## Selecting among crystals of space group I4/mmm by effective electron mass

Which of 9 crystals of space group I4/mmm has an effective electron mass of 0.232 mₑ, within 0.030 mₑ? We answer this by calculating the effective electron mass of one candidate after another with LDA in VASP. The crystal structures had been relaxed with PBEsol before these calculations.

The following table lists the band gap of the candidates, taken from earlier calculations.

| candidate | band gap (eV) |
|---|---|
| Cs2Pb2BrCl5 | 1.57 |
| Ba3Y2O6 | 2.53 |
| Ba3In2O6 | 0.91 |
| Ba3In2O5F2 | 1.76 |
| Ba3Y2O5F2 | 3.55 |
| Ba3Sc2O5F2 | 3.91 |
| Ba3Sc2O6 | 1.92 |
| Ba3Sn2O7 | 1.84 |
| Ba3Pb2O7 | 0.36 |

Earlier results for crystals of space group I4/mmm show that those with a larger band gap mostly have a larger effective electron mass. This guides the choice of candidates.

As the first candidate, Ba3Sn2O7 has an effective electron mass of 0.349 mₑ. The value is too high. We therefore turn to Cs2Pb2BrCl5, whose band gap is smaller at 1.57 eV, and obtain 0.216 mₑ. This crystal is therefore the one sought, found after two runs.